### Which of the crystals of two elements has the wanted volume per atom

Let's find which of 11 crystals of two elements reaches a volume per atom of 12.2 Å³, within 0.6 Å³. The volume per atom of each candidate comes from r2SCAN+rVV10 in the unnamed code, one at a time. The table gives the mean atomic mass for each candidate, which we have already.

| candidate | structure | mean atomic mass (u) |
|---|---|---|
| HgP4 | P2_1/c | 65 |
| SiGe | P3m1 | 50 |
| GaN | wurtzite | 42 |
| CdI2 | P6_3mc | 122 |
| HgSe | P3_221 | 140 |
| Fe7Co | Fm-3m | 56 |
| TaC | rock salt | 96 |
| WSe2 | R3m | 114 |
| GdAg | CsCl type | 133 |
| PdC6 | P6/mmm | 25 |
| PdS2 | Pbca | 57 |

Among crystals of two elements, a higher mean atomic mass has mostly gone with a larger volume per atom in earlier results, so we can use the mean atomic mass as a guide.

So we try GaN first, and the volume per atom is 11.3 Å³. Too low. We go to a higher mean atomic mass and take Fe7Co, whose mean atomic mass is 56 u. That gives 11.8 Å³. This result falls within the tolerance, which makes this crystal the one being looked for.